The task is to pick, from 10 crystals of space group R3m that contain bromine, one with a formation energy of −0.323 eV/atom, allowing 0.050 eV/atom either way. The formation energy of each candidate is calculated with PET-OMAD-S in UPET 0.3.1, one at a time.

We begin with what earlier calculations tell us: the mean nearest-neighbour distance of every candidate, shown in the table below.

```
candidate	mean nearest-neighbour distance (Å)
ZnHgAsBr	2.53
Zn2AsBr	2.43
Cs3LuBr3Cl3	2.88
LiAlPBr	2.36
Cs2CdPbBr3Cl3	2.90
CuAgBr2	2.47
HgPbAsBr	2.66
NaAgBrCl	2.79
GaAuBrN	2.34
CdHgAsBr	2.63
```

For crystals of space group R3m that contain bromine, earlier results show that the mean nearest-neighbour distance and the formation energy mostly move in opposite directions, so that a larger mean nearest-neighbour distance goes with a lower formation energy. We used this trend to pick the next candidate.

Our first choice is Cs3LuBr3Cl3, with a calculated formation energy of −1.923 eV/atom. That lies below the target, so we move to LiAlPBr, which has a smaller mean nearest-neighbour distance of 2.36 Å. The calculation gives −0.231 eV/atom. The last two results define a straight line, which meets the target at a mean nearest-neighbour distance of about 2.39 Å. Of the remaining candidates, Zn2AsBr with 2.43 Å is nearest to this, and it gives −0.344 eV/atom. This is the crystal we were looking for, so the search ends here after three runs.